Which value of the biaxial strain in the (100) plane gives Cu3Ag3Pt (Cmcm) the required density

Here is a search problem. For Cu3Ag3Pt (Cmcm), at which biaxial strain in the (100) plane does the density come to 11.023 g/cm³ within 0.007 g/cm³? The runs use optPBE-vdW in VASP. Only the settings -0.5, 0, +0.5 and +1 % are open to us, so we work with these.

The first run, at −0.5 %, gives 11.114 g/cm³. The value so far is too high. Since stretching a crystal usually lowers its density, the next setting should be +0.5 %. It gives 11.021 g/cm³. That is close enough to the target of 11.023 g/cm³, and we can stop.